The aim was to find which of 12 crystals that contain sulfur had an effective hole mass of 0.327 mₑ, within 0.009 mₑ. The effective hole mass was calculated for one candidate at a time with PBE+D3 in SIESTA 5.4.2. The structures used here had first been relaxed with PBEsol.

Before the search, the band gap of each candidate was already known from earlier calculations:

| candidate | structure | band gap (eV) |
|---|---|---|
| MgCd4Se4S | Imm2 | 1.1 |
| MgZn4S5 | R3m | 2.6 |
| Mg2Cd2HgS5 | R3m | 1.2 |
| Zn5SeS4 | R3m | 2.0 |
| Zn4TeSeS2 | P3m1 | 0.7 |
| MgZnHg2S4 | P3m1 | 0.5 |
| ZnHgSnS4 | I-4 | 1.5 |
| LiCuS | P4_2/mmc | 0.7 |
| MgHg4S5 | I-4m2 | 0.3 |
| NaBS2 | P2_1/c | 2.1 |
| MgZn3HgS5 | R3m | 1.2 |
| MgHg2PbS4 | P3m1 | 0.8 |

In earlier results for crystals that contain sulfur, those with a larger band gap mostly also had a larger effective hole mass, and this trend guided the search. First, NaBS2 was calculated, giving 0.756 mₑ. To bring the value down, a smaller band gap was needed. MgHg4S5, with a band gap of 0.3 eV, came next and gave 0.133 mₑ. A linear estimate from the last two results placed the target near a band gap of 0.9 eV. The closest remaining candidate was MgHg2PbS4, at 0.8 eV, which gave 0.321 mₑ. This crystal met the target of 0.327 mₑ and was therefore the one sought.